Finding a target Young's modulus among crystals of three elements

This search covers 12 crystals of three elements. The target is a Young's modulus of 286 GPa, within 10 GPa. We run PET-MAD-S 1.6+D3(BJ) in UPET 0.3.1 for one candidate at a time.

The table below shows the volume per atom for each candidate. These values come from earlier calculations.

| candidate | volume per atom (Å³) |
|---|---|
| Li5Br2Cl3 (R-3m) | 17.70 |
| TaNbP2 (Cc) | 15.56 |
| TaNbBi2 (Imm2) | 22.51 |
| Ag4I3Cl (Pm-3m) | 26.70 |
| TiSiC2 (P6_3mc) | 11.61 |
| Si6SnC7 (R3m) | 11.05 |
| TaNb3P4 (C2) | 15.64 |
| AlGa2As3 (P3m1) | 22.49 |
| Ga4AsP3 (Pm) | 20.54 |
| Mg2BrCl3 (P3m1) | 23.12 |
| BaTiO3 (cubic perovskite) | 12.61 |
| TaRuBi (half-Heusler) | 20.02 |

Among crystals of three elements, the Young's modulus is mostly lower where the volume per atom is larger. This is known from earlier results. We choose candidates with it in mind. The first candidate is TaNbP2. The calculation gives 256 GPa. This is too low. So we pick a crystal with a smaller volume per atom: BaTiO3, with 12.61 Å³. It gives 287 GPa. The search ends here, after two runs. This is the crystal we looked for.